This entry follows a search among 13 crystals of three elements for a minimum direct gap of 3.36 eV, to within 0.30 eV. Each candidate was calculated in turn with GLLB-SC in GPAW 26.7.0. Be aware that the structures were not relaxed with the same method. The relaxation was done earlier with PBE. For each candidate the mean atomic mass is already known. It is listed here.

```
candidate  structure  mean atomic mass (u)
HfPbO3          P4mm                    87
CdSn2O5         Cmcm                    54
AlB5N6            R3                    14
SnPb2O4     P4_2/mbc                    85
AlPO4            I-4                    20
MgZn5S6           Cm                    45
Si3GeO8        P-4m2                    24
Si2GeC3       P6_3mc                    27
ZnSiP2         I-42d                    39
SiPbO3           R32                    57
AgAuF4        I4/mcm                    63
Si3GeO8           C2                    24
Pb6Se5S         C2/m                   139
```

Among crystals of three elements, a higher mean atomic mass has mostly gone with a smaller minimum direct gap in earlier results, and the search uses this.

First in line is CdSn2O5. Its minimum direct gap is 2.05 eV. The result lies below the target. We therefore moved to a lower mean atomic mass and tried ZnSiP2 (39 u), which gives 2.32 eV. That is too low, so a crystal with a lower mean atomic mass comes next: Si2GeC3, with a mean atomic mass of 27 u. It gives 4.47 eV. Result: none. Judging by the results so far and the search rule, the mean atomic mass of the wanted crystal should be between 27 u and 39 u. No candidate left to try has a mean atomic mass in that range. The best result, 2.32 eV, belongs to ZnSiP2.